Selection by minimum direct gap from sheets that contain tin

This section searches 12 sheets that contain tin for a minimum direct gap of 1.09 eV ± 0.03 eV. Calculations use rVV10 in the unnamed plane-wave code, one candidate at a time.

Table: mean nearest-neighbour distance per candidate, from earlier calculations.

| candidate | form | mean nearest-neighbour distance (Å) |
|---|---|---|
| GeSnSeS | 2 layers | 2.581 |
| GeSnS2 | 3 layers | 2.534 |
| SnBiSbSe4 | 2 layers | 2.942 |
| GeSnBi4Te8 | single layer | 3.098 |
| SnO | single layer | 2.163 |
| Nb2Sn3S10 | 2 layers | 2.497 |
| SnBiSbS4 | 2 layers | 2.816 |
| Sn2AsPCl2 | single layer | 2.444 |
| HfSn3S8 | single layer | 2.602 |
| Sn3TeSe8 | single layer | 2.783 |
| SnSe | single layer | 2.756 |
| GeSnSb4Se8 | single layer | 2.855 |

For sheets that contain tin, earlier results indicate that the minimum direct gap is mostly smaller where the mean nearest-neighbour distance is larger. Candidates are selected accordingly.

SnSe is calculated first. Result: 1.00 eV. The result falls short of the target. The next choice, GeSnSeS, has a smaller mean nearest-neighbour distance of 2.581 Å and gives 1.09 eV. This crystal fits the search, which ends after two runs.